Selection from films that contain gallium for a given work function

Which of 13 films that contain gallium has a work function of 4.69 eV, within 0.03 eV? Work function is calculated one candidate at a time with LDA in CP2K 2026.2. The mean nearest-neighbour distance of each candidate is known from earlier calculations.

| candidate | crystal structure | film | mean nearest-neighbour distance (Å) |
|---|---|---|---|
| La2GaCo2Si(100) | – | 8 Å, Ga at the surface | 2.44 |
| ZrGa3(100) | – | 10 Å, Ga at the surface | 2.69 |
| Zr5Al6Ga9(100) | – | 10 Å, Al at the surface | 2.69 |
| Al2GaAs3(001) | Immm | 5.6 Å | 2.57 |
| GaAlP2(001) | Pmmn | 7.2 Å | 2.42 |
| Al2GaNi2(11-20) | P3m1 | 4.0 Å | 2.38 |
| Zr5Ga9Cd6(100) | – | 10 Å, Cd at the surface | 2.78 |
| Al6Ga(100) | C2/m | 14.1 Å | 2.74 |
| La3Ga4Hg2(11-20) | – | 8 Å, Ga at the surface | 2.97 |
| Zr5Ga9Si6(100) | – | 10 Å, Si at the surface | 2.66 |
| Zn3Ga2(10-10) | – | 12 Å, Ga at the surface | 2.60 |
| GaCdNiSn(10-10) | – | 7 Å, Ga at the surface | 2.48 |
| Ga2BSb2As(100) | Imm2 | 5.9 Å | 2.26 |

Earlier results for films that contain gallium show that those with a larger mean nearest-neighbour distance mostly have a smaller work function. This guides the choice. The first candidate, Zr5Ga9Cd6(100), gives 4.40 eV. The value lies below the target, and a candidate with a smaller mean nearest-neighbour distance is taken: Zr5Ga9Si6(100) (2.66 Å), which gives 4.56 eV. By a straight line through the last two points, the target lies near 2.56 Å in mean nearest-neighbour distance. Al2GaAs3(001) (2.57 Å) is nearest and gives 4.65 eV. The last two results, joined by a straight line, reach the target at a mean nearest-neighbour distance of approximately 2.53 Å. The next candidate is therefore GaCdNiSn(10-10) (2.48 Å), giving 4.28 eV. The result for GaCdNiSn(10-10) goes the wrong way. Mean nearest-neighbour distance does not decide everything. Search goes on. Since the result is below the target, the next candidate should have a smaller mean nearest-neighbour distance. We pick Ga2BSb2As(100) (2.26 Å), which gives 4.87 eV. Linear estimate from the last two results: mean nearest-neighbour distance about 2.33 Å. Closest remaining is Al2GaNi2(11-20), at 2.38 Å, giving 4.68 eV. This crystal meets the target of 4.69 eV within tolerance. Search ends.